# Strain along [11-20] under uniaxial stress as a control on the density of Hg2TeSe (P3m1)

At which strain along [11-20] under uniaxial stress does the density of Hg2TeSe (P3m1) reach 7.919 g/cm³, within 0.005 g/cm³? We answer this with PET-OMAD-S calculations in UPET 0.3.1. Only the settings -2.4, -1.2, 0, +1.2 and +2.4 % are available for runs.

Starting at 0 % gives 7.956 g/cm³. The value so far is too high. Since stretching a crystal usually lowers its density, the next run uses +1.2 %. It gives 7.934 g/cm³. Fitting a straight line to the last two results puts the target near +2.0 %. The run at +2.4 %, the nearest setting, gives 7.918 g/cm³. The deviation from the target of 7.919 g/cm³ is within the tolerance, so no further runs are needed.